For Bi4Te3S3 (single layer), which biaxial strain in its plane gives an electron affinity of 4.985 eV, within 0.010 eV? Each run is a PBE+D3(BJ) calculation in SIESTA. The calculations can be done at 0, +0.8, +1.6 and +2.4 % and at no other setting.

First run: 0 %, giving 4.897 eV. The first run used a setting at one end of the range. Its result was too low. Only settings on one side remain. The next run uses +0.8 % and gives 4.984 eV. The value 4.984 eV at +0.8 % is within tolerance. The search ends after two runs.